Problem: which of 11 crystals of space group Fm-3m has a transverse speed of sound of 3.16 km/s, within 0.04 km/s? The transverse speed of sound is calculated with EAM in LAMMPS, one candidate at a time. Each candidate's mean atomic mass is listed here:

```
candidate  mean atomic mass (u)
Au7Pt                     196.7
FeNi7                      58.3
Al7Ag                      37.1
TaFe3                      87.1
TaMo3                     117.2
TaW3                      183.1
Ti3Mo                      59.9
Ta3W                      181.7
FeMo3                      85.9
Mg7Ti                      27.3
NiMo3                      86.6
```

Guide for the choice: in earlier results for crystals of space group Fm-3m, the transverse speed of sound is mostly lower where the mean atomic mass is higher.

1. Starting with TaW3, the result is 2.64 km/s.
2. The result lies below the target, so TaMo3, whose mean atomic mass is lower at 117.2 u, is tried. It gives 3.00 km/s.
3. Drawing a straight line through the last two results gives a mean atomic mass of about 87.9 u for the target. Next, then, is TaFe3 (87.1 u), with 2.44 km/s.
4. This is a step in the wrong direction: TaFe3 does not follow the rule of thumb, showing that mean atomic mass is not the only factor. The search continues. To bring the value up, Mg7Ti is taken next, since its mean atomic mass is lower (27.3 u). The result is 3.14 km/s.

Here the crystal meets the target of 3.16 km/s, and no further candidates need checking.